To find the strain along [1-100] under uniaxial stress that brings the density of MoN (P6_3mc) to 9.330 g/cm³ within 0.010 g/cm³, runs with PBEsol in Quantum ESPRESSO 7.5 are made at several settings. Runs could be performed at -3, -2, -1 and 0 % and at no other settings.

At 0 %, the first run yields 9.308 g/cm³. The value so far was too low. Since stretching a crystal usually lowers its density, the next run moved to −2 %, which gave 9.405 g/cm³.

The runs at −2 % and 0 % lie on either side of the target. At −1 %, between them, the value is 9.358 g/cm³. For the neighbouring settings −1 % and 0 %, the results fall on either side of 9.330 g/cm³ and both lie outside the tolerance. 0 % is the closer, with 9.308 g/cm³. A straight line between the two results meets the target at about −0.4 %.